Which of 10 crystals that contain silicon has an elastic constant C12 of 128 GPa, within 6 GPa? The elastic constant C12 was calculated for one candidate at a time with PET-OMat-S+D3(BJ) in UPET 0.3.1.

The table below gives, for each candidate, the formation energy obtained in earlier calculations.

| candidate | formation energy (eV/atom) |
|---|---|
| VCoSi (half-Heusler) | -0.558 |
| Zr3Si3N8 (R-3m) | -1.135 |
| SiPbAs2 (R3m) | 0.149 |
| Zr2Pt2SiGe (R3m) | -1.008 |
| Si5CN8 (I-4) | -0.815 |
| Hf3Si3N8 (R-3m) | -1.210 |
| Si3Ge3N8 (R-3m) | -0.696 |
| Ti3Si3N8 (R-3m) | -1.159 |
| Si3Ge6Sn5 (R3m) | 0.085 |
| SiSeS (P3m1) | -0.505 |

Within crystals that contain silicon, the formation energy and the elastic constant C12 have mostly moved in opposite directions in earlier results, those with a higher formation energy having a lower elastic constant C12. The next candidate is chosen accordingly.

The first candidate is Si5CN8, whose elastic constant C12 comes out as 232 GPa. To lower the result, a candidate with a higher formation energy is needed. Si3Ge6Sn5, at 0.085 eV/atom, gives 29 GPa. Linear estimate from the last two results: a formation energy of about -0.354 eV/atom. The closest remaining candidate is SiSeS, at -0.505 eV/atom. It gives 42 GPa. The next candidate is Si3Ge3N8, selected for its lower formation energy of -0.696 eV/atom, since the previous value was too low. Its result is 131 GPa. Since the value is within the tolerance, this crystal is identified as the one sought, and no further candidates need to be examined.